We have 9 crystals that contain gallium and want one with a shear modulus of 31.8 GPa, allowing 2.0 GPa. Calculations with MACE-MPA-0+D3(BJ) in MACE are made for one candidate at a time.

For each candidate, the table lists the volume per atom from earlier calculations.

| candidate | volume per atom (Å³) |
|---|---|
| GaIn3P4 (Amm2) | 24.536 |
| GaIn4Sb2As3 (Cm) | 29.739 |
| Ga2TeSe (P3m1) | 26.858 |
| LiGaS2 (Pmn2_1) | 19.662 |
| Ga2InN3 (Imm2) | 12.657 |
| Ga5InAs3P3 (Pm) | 22.373 |
| Ga2Tl2TeSe3 (P3m1) | 27.825 |
| Lu2ScGaO6 (P-6m2) | 12.441 |
| GaIn4SbAs4 (Imm2) | 28.633 |

Earlier results for crystals that contain gallium show that those with a larger volume per atom mostly have a lower shear modulus. We use this to guide the choice.

The first candidate is Ga5InAs3P3, and its shear modulus comes out as 37.3 GPa. This is too high, so we turn to a crystal with a larger volume per atom: Ga2TeSe, whose volume per atom is 26.858 Å³. It gives 18.6 GPa. A linear estimate from the last two results points to a volume per atom of about 23.692 Å³. Of those left, GaIn3P4 is nearest at 24.536 Å³. It gives 31.8 GPa. That is close enough to the target of 31.8 GPa, so this crystal is our answer.